Using PBEsol in the unnamed plane-wave code, I search for the pressure that gives NaI (rock salt) a shortest interatomic distance of 3.271 Å, with a tolerance of 0.020 Å. The workflow only runs at a fixed set of settings, so I can choose among -2, -1, 0, 0.3, 0.7, 1.5, 3, 5, 7.5 and 10 GPa and no other values.

The first run, at 0 GPa, gives 3.201 Å. The value so far is too low. Since pressure usually brings the atoms closer together, I moved to -1 GPa, which gave 3.276 Å. The value is within the tolerance, which completes the search in two runs.